Using HSE06 in VASP, we calculate the band gap of 9 crystals of space group Cm that contain antimony one by one until a value of 1.4 eV, within 0.1 eV, is found. These calculations start from structures relaxed with PBEsol, not with the method used for the properties themselves. The table below gives the mean atomic mass of each candidate, which is known beforehand.

```
candidate      mean atomic mass (u)
GaInSbP                       84.32
Al3Ga3SbAs3P2                 58.22
Al4InSb5                      83.15
Ge2Sb2Te4Se                  108.68
Ge2BiSbTe5                   123.78
Cs4Sb3Br3                    113.66
Al2Ga2Sb3As                   79.20
CuAgSi4Sb6                    84.53
AlGa2InSb2AsP                 78.83
```

Among crystals of space group Cm that contain antimony, a higher mean atomic mass mostly goes with a smaller band gap, as earlier results show. This tells us which candidates to try first.

The first candidate is CuAgSi4Sb6. Its band gap is 0.0 eV.

To raise the value, the next candidate is Al3Ga3SbAs3P2, with a lower mean atomic mass, namely 58.22 u. Its result is 1.8 eV.

Since the value is too high, we choose AlGa2InSb2AsP, which has a higher mean atomic mass of 78.83 u. The calculation yields 1.2 eV.

Here the search stops with no hit. The rule behind the search, applied to the results gathered so far, calls for a mean atomic mass between 58.22 u and 78.83 u. No candidate left untried lies between these bounds. The best result obtained is still that of AlGa2InSb2AsP, which gave 1.2 eV.